We search 10 sheets that contain chlorine for an ionisation energy of 8.8 eV, within 0.1 eV, with one HSE06@PBE calculation in GPAW per candidate. Structural relaxation was carried out beforehand with rev-vdW-DF2.

From earlier calculations, the candidates have the following band gaps.

| candidate | form | band gap (eV) |
|---|---|---|
| CaCl2 | 5 layers | 7.00 |
| Ge2NCl | 2 layers | 1.35 |
| ZnCl2 | single layer | 6.05 |
| MgCl2 | 3 layers | 7.10 |
| GeSnPCl | single layer | 1.55 |
| WCl2O2 | 2 layers | 3.29 |
| Ag2ReCl6 | 2 layers | 2.47 |
| CdSnCl4 | single layer | 3.92 |
| PbCl2 | turned 180°, Cl over Cl | 3.98 |
| MoCl3 | single layer | 1.65 |

Among sheets that contain chlorine, a larger band gap has mostly gone with a higher ionisation energy in earlier results. The choice is guided by this.

For the first candidate, CdSnCl4, the ionisation energy is 7.3 eV. Since the result is too low, we turn to a larger band gap and take ZnCl2 (6.05 eV). It gives 8.9 eV. The search therefore ends here, with this crystal as the one sought.